# Locating the biaxial strain in the (010) plane that gives Na6BrCl5 (Cmmm) a chosen mean nearest-neighbour distance

For Na6BrCl5 (Cmmm), the question is which biaxial strain in the (010) plane gives a mean nearest-neighbour distance of 2.8066 Å, to within 0.0005 Å. It is answered with rev-vdW-DF2 calculations in CP2K. Only the following settings can be calculated: -1.5, -1, -0.5 and 0 %.

A first run at 0 % yields 2.8082 Å. Because stretching a crystal usually moves its atoms apart, a value that is too high points towards -0.5 %. That setting yields 2.8067 Å. That is close enough to 2.8066 Å, and the search finishes here.